Among 9 crystals that contain oxygen, I look for one with a band gap of 2.496 eV, within 0.200 eV, calculating one candidate at a time with PBEsol in VASP 6.6.1.

The table below lists the formation energy of each candidate from earlier calculations.

| candidate | structure | formation energy (eV/atom) |
|---|---|---|
| Al2CO | I-42d | −1.275 |
| ScTaPb2O6 | Fm-3m | −2.457 |
| Ti6O | P-31m | −0.866 |
| LaLu3O6 | P3m1 | −3.517 |
| LaInO3 | cubic perovskite | −2.301 |
| Zn4SnO5 | R3m | −1.350 |
| Mg2ZnCdS2O2 | Pm | −1.464 |
| Hf2GeSnO8 | P-4m2 | −2.418 |
| Y2Mn2S3O3 | P-4m2 | −1.755 |

For crystals that contain oxygen, earlier results show the band gap mostly falling as the formation energy rises. I use this to pick the next candidate. My first calculation is for Zn4SnO5 and gives 0.000 eV. The result falls short, so a crystal with a lower formation energy comes next. For ScTaPb2O6 (−2.457 eV/atom) I get 2.501 eV. That is within the tolerance, so this is the crystal the search was for.